Calculations with MACE-MPA-0 in MACE 0.3.16 determine which biaxial strain in the (110) plane brings the maximum zone-centre phonon frequency without LO shift of Cu2O (Pn-3m) to 602.57 cm⁻¹, within 0.50 cm⁻¹. Runs are possible only at the following settings: -1.2, 0, +1.2 and +2.4 %.

A first calculation at 0 % gives 595.52 cm⁻¹.

The value is too low. With a single run the direction is unknown, so a second run follows at +2.4 %, giving 591.54 cm⁻¹.

The value moved away from the target, so the setting is changed the other way, to −1.2 %. Result: 602.43 cm⁻¹.

With this result inside the tolerance of the target, the search is complete.

The table that follows summarizes every run, in the order in which it was made.

```
strain (%),"max. phonon at Γ, no LO shift (cm⁻¹)"
0,595.52
2.4,591.54
-1.2,602.43
```